**Screening crystals that contain nickel for a wanted shear modulus**

Out of 12 crystals that contain nickel, we want the one with a shear modulus of 59.8 GPa within 0.8 GPa. The shear modulus comes from EAM calculations in LAMMPS 22 Jul 2025, done candidate by candidate.

From earlier calculations we already know the volume per atom of every candidate. Here they are:

| candidate | structure | volume per atom (Å³) |
|---|---|---|
| Ti2NiCu | P4/nmm | 14.54 |
| NiCu2Au | P2/m | 13.02 |
| NiCu4 | C2/m | 11.72 |
| NiCuPt | P3m1 | 12.24 |
| Fe3NiAu4 | P2/m | 14.09 |
| NiCu2Pt | R3m | 12.19 |
| Co6NiPd | Pmn2_1 | 11.66 |
| NiPd | WC type | 13.27 |
| Ni3Au | Imm2 | 12.54 |
| TaCo3Ni3Mo | Pm | 12.10 |
| Al4Ni3 | C2/m | 13.90 |
| NiCu9Pt2 | Cmmm | 11.66 |

Among crystals that contain nickel, a larger volume per atom mostly goes with a lower shear modulus, according to earlier results. This tells us where to look first.

First up is NiCu4, with a result of 55.1 GPa.

To bring the value up we choose a smaller volume per atom: Co6NiPd has 11.66 Å³ and gives 59.3 GPa.

This is within the tolerance, so the search ends with this crystal after two runs.